# Screening crystals of the CsCl type by Fermi velocity

The search covers 8 crystals of the CsCl type. The goal is a Fermi velocity of 7.8 ×10⁵ m/s within 0.3 ×10⁵ m/s, calculated for each candidate in turn with PBE+D3 in GPAW 26.7.0.

The mean atomic mass is known for all candidates and appears in the following table.

\begin{tabular}{lr}
\hline
candidate & mean atomic mass (u) \\
\hline
CaHg & 120.3 \\
SrHg & 144.1 \\
CdAg & 110.1 \\
BaHg & 169.0 \\
LuHg & 187.8 \\
LiHg & 103.8 \\
LiPb & 107.1 \\
ZnAg & 86.6 \\
\hline
\end{tabular}

Earlier results for crystals of the CsCl type show that a higher mean atomic mass mostly goes with a lower Fermi velocity. We use this to choose the next candidate. First you compute LiPb and get 14.2 ×10⁵ m/s. Too high, so you choose BaHg, whose mean atomic mass is higher at 169.0 u. The calculation gives 6.7 ×10⁵ m/s. That is too low, so the next candidate has a lower mean atomic mass: SrHg, with 144.1 u. It gives 6.2 ×10⁵ m/s. The rule of thumb fails for SrHg, whose result lies further from the target. Other factors besides the mean atomic mass matter, and the search continues. To raise the value, you take CaHg, with a lower mean atomic mass (120.3 u), and obtain 7.8 ×10⁵ m/s. The value is close enough to 7.8 ×10⁵ m/s, so this crystal is the answer.